For 11 crystals of space group P1, the question is which one has a Young's modulus of 119.11 GPa, give or take 6.00 GPa. The Young's modulus of each candidate is calculated in turn with SevenNet-0 in SevenNet 0.13.0.

For each candidate, the mean nearest-neighbour distance is already known from earlier calculations:

\begin{tabular}{lr}
\hline
candidate & mean nearest-neighbour distance (Å) \\
\hline
ZnCd2HgS4 & 2.4715 \\
YScSiGeO7 & 1.7814 \\
La3Y3TaNbO14 & 2.1274 \\
SrCa3In2Pd4 & 2.8784 \\
AlIn3Bi2P2 & 2.6100 \\
Sc2GaInO6 & 2.0031 \\
Mg4SiGeSn2N8 & 1.9228 \\
Li8SeS3O16 & 1.6568 \\
Si2GeSn3Se12 & 2.4013 \\
Al4B4Sb2As5P & 2.2051 \\
Al3In5O12 & 1.9791 \\
\hline
\end{tabular}

For crystals of space group P1, earlier results suggest that the Young's modulus is mostly lower where the mean nearest-neighbour distance is larger. Candidates are chosen with this in mind.

1. Starting with ZnCd2HgS4, the calculation gives 45.65 GPa.
2. Since the value is below the target, a candidate with a smaller mean nearest-neighbour distance is chosen: Sc2GaInO6, at 2.0031 Å. Its result is 118.13 GPa.

This crystal is the one that was looked for, found after two runs.